Identifying a crystal with the target shear modulus among crystals of space group F-43m that contain cobalt

Among 8 crystals of space group F-43m that contain cobalt, we look for one with a shear modulus of 27.0 GPa within 3.0 GPa, calculating candidates one at a time with SevenNet-l3i5 in SevenNet 0.13.0.

Previously calculated mean nearest-neighbour distances of the candidates are given in the table below.

```json
[
  {"candidate": "TiCo4Mo", "mean nearest-neighbour distance (Å)": 2.4850},
  {"candidate": "MnCoNiPb", "mean nearest-neighbour distance (Å)": 2.6510},
  {"candidate": "TaCo4Mo", "mean nearest-neighbour distance (Å)": 2.4887},
  {"candidate": "ZnCoRuSi", "mean nearest-neighbour distance (Å)": 2.5210},
  {"candidate": "TiNbCo4", "mean nearest-neighbour distance (Å)": 2.4950},
  {"candidate": "HfCo4Mo", "mean nearest-neighbour distance (Å)": 2.5168},
  {"candidate": "NbMnGaCo", "mean nearest-neighbour distance (Å)": 2.5943},
  {"candidate": "NbMnInCo", "mean nearest-neighbour distance (Å)": 2.6764}
]
```

Earlier results for crystals of space group F-43m that contain cobalt show that those with a larger mean nearest-neighbour distance mostly have a lower shear modulus, which guides the choice.

1. First, HfCo4Mo is calculated, giving 74.0 GPa.
2. Too high. The next candidate has a larger mean nearest-neighbour distance: MnCoNiPb, at 2.6510 Å, gives 32.1 GPa.
3. A straight line through the last two results puts the target at a mean nearest-neighbour distance of about 2.6673 Å. Of those left, NbMnInCo (2.6764 Å) comes nearest and gives 26.3 GPa.

The search therefore ends here, with this crystal as the one sought.